Search over the pressure for a target mean nearest-neighbour distance of GeBiSbSe4 (I-4m2)

The aim is a mean nearest-neighbour distance of 2.7130 Å for GeBiSbSe4 (I-4m2), within 0.0050 Å. The pressure required is searched for with PET-MAD-S 1.6 in UPET 0.3.1. No settings other than 0, 2, 4 and 8 GPa were considered in the runs.

Starting at 0 GPa, a value of 2.8226 Å is obtained. So far the value is too high. 2 GPa is tried next, since pressure usually brings the atoms closer together. It gives 2.7951 Å. A straight line through the last two runs reaches the target at about 8.0 GPa. The nearest available setting, 8 GPa, gives 2.7140 Å. With this, the tolerance is satisfied. In total, three runs were made.

The runs are summarised in the following table, in the order in which they were carried out.

| pressure (GPa) | mean nearest-neighbour distance (Å) |
|---|---|
| 0 | 2.8226 |
| 2 | 2.7951 |
| 8 | 2.7140 |